For AlGa2As3 (Imm2), the aim is a minimum direct gap of 0.655 eV, within 0.020 eV. The question is what biaxial strain in the (001) plane gets there, and PBE+D3(BJ)+SOC calculations in GPAW answer it. The atoms sit where a prior relaxation with PBEsol placed them. Runs are possible at -2, -1, 0, +1 and +2 %, and at no other settings.

The search opens at 0 %, with a result of 0.893 eV. Too high, then. To learn which way the value moves, a second calculation at −1 % follows, and it yields 0.940 eV. The last step went the wrong way, so the next run is on the other side, at +1 %. It gives 0.775 eV. Going by a straight line through the last two runs, the target should be near +2.5 %. The nearest setting, +2 %, produces 0.648 eV. That is within the tolerance, so the search ends after four runs.